# TiPt3Si3Ge (Pm): setting the uniaxial stress by changing the strain along [010] under uniaxial stress

For TiPt3Si3Ge (Pm), the strain along [010] under uniaxial stress is changed until the uniaxial stress is 1.8 GPa, within 0.2 GPa. All runs are done with PBE in CP2K. Only the values -2, -1, +1 and +2 % can be sampled in the calculations.

The first run, at +1 %, gives 1.1 GPa. The last value was too low. It is known that more stretching needs more tensile stress. This points to +2 % as the next setting. The run gave 2.2 GPa. We found no setting that fits. +1 % and +2 % are neighbouring settings, and their results bracket the target of 1.8 GPa. Both fall outside the tolerance. +2 % gives the closest value, 2.2 GPa. A straight line between the two results meets the target at about +1.6 %.